At which share of O replaced by P does the lattice parameter c of Y3TiO6 (P-62m) come to 4.299 Å, within 0.006 Å? This was determined from PET-OMat-S calculations in UPET 0.3.1. It should be kept in mind that calculations are possible at 0, 5.56, 8.33 and 16.67 % and at no other settings.

A first calculation was made at 0 %, giving 4.285 Å.

A result that is too low at the edge of the range leaves only one direction open. Accordingly, 8.33 % was chosen next, giving 4.360 Å.

Since the target falls between the values obtained at 0 % and 8.33 %, a run at 5.56 % was made, giving 4.316 Å.

No setting was found that meets the tolerance. The target of 4.299 Å lies between the results for the neighbouring settings 0 % and 5.56 %, but neither result falls within tolerance. The closest is 0 %, with 4.285 Å. A straight line between the two results reaches the target at about 2.5 %.